One at a time, 10 crystals that contain indium are calculated with PBE in Quantum ESPRESSO until one shows a maximum zone-centre phonon frequency without LO shift of 392.3 cm⁻¹, within 20.0 cm⁻¹. Listed below is the bulk modulus of each candidate, taken from earlier calculations.

| candidate | bulk modulus (GPa) |
|---|---|
| InBi (P4/nmm) | 31.1 |
| GaInP2 (P-4m2) | 67.8 |
| AlInP2 (P-4m2) | 71.8 |
| InAlN2 (P-4m2) | 154.0 |
| ScInN2 (R3m) | 127.8 |
| InS (rock salt) | 57.5 |
| InBN2 (P-4m2) | 204.0 |
| Sc4InN5 (I4/mmm) | 186.2 |
| In2CdO4 (spinel) | 127.7 |
| InAgO2 (R-3m) | 109.2 |

Earlier results for crystals that contain indium show that those with a higher bulk modulus mostly have a higher maximum zone-centre phonon frequency without LO shift, which guides the choice among these candidates.

To begin with, GaInP2 is calculated and yields 326.1 cm⁻¹. Since the result is too low, the next candidate has a higher bulk modulus. This is AlInP2, at 71.8 GPa, and it gives 401.0 cm⁻¹. Since this is within the tolerance of the target value, this crystal is the one that was looked for, found after two runs.